### Sheets that contain gallium: search for a given interlayer binding energy

We searched 8 sheets that contain gallium for one with an interlayer binding energy of 0.154 J/m² (within 0.005 J/m²). Candidates were calculated one after another with PET-MAD-S 1.6+D3(BJ) in UPET.

Earlier calculations had given the layer spacing for every candidate, as shown in the following table.

| candidate | form | layer spacing (Å) |
|---|---|---|
| GaInS2 | parallel, S over Ga | 7.95 |
| GaInSe2 | turned 180°, Se over a hollow | 8.13 |
| GaSe | turned 180°, Se over a hollow | 7.98 |
| GaInSeS | parallel, S over Se | 8.74 |
| GaSbSe2S | parallel, Se over S | 9.94 |
| GaInTe2 | parallel, Te over Te | 9.48 |
| GaS | parallel, S over Ga | 7.73 |
| Ga2TeSe | turned 180°, Se over Ga | 8.23 |

For sheets that contain gallium, earlier results indicated that the interlayer binding energy is mostly lower where the layer spacing is larger. The choice was guided by this.

For GaSe, the first candidate, the result was 0.292 J/m².

Since the result was too high, we chose GaInTe2, with a larger layer spacing (9.48 Å). Its result was 0.151 J/m².

The result was within the tolerance, and the search ended with this crystal.